Task: among 11 crystals of space group Cmce, find one whose density is 17.8 g/cm³, within 0.5 g/cm³. Candidates are computed one after another. We use PBE in the unnamed plane-wave code. For every candidate, the mean atomic mass is already known. It is listed below.

```
candidate  mean atomic mass (u)
Hf4N                        146
Hf                          178
Ag                          108
Cu                           64
PbO2                         80
W                           184
Ni                           59
B                            11
H                             1
Sb                          122
K                            39
```

For crystals of space group Cmce, mean atomic masses and densities mostly rise together in earlier results. So a higher mean atomic mass points to a higher density. The choice follows this rule. We start with Ag. The result is 9.5 g/cm³. This is too low. So a crystal with a higher mean atomic mass comes next. That is W, with a mean atomic mass of 184 u. It gives 17.9 g/cm³. That is the crystal we wanted. The search took two runs.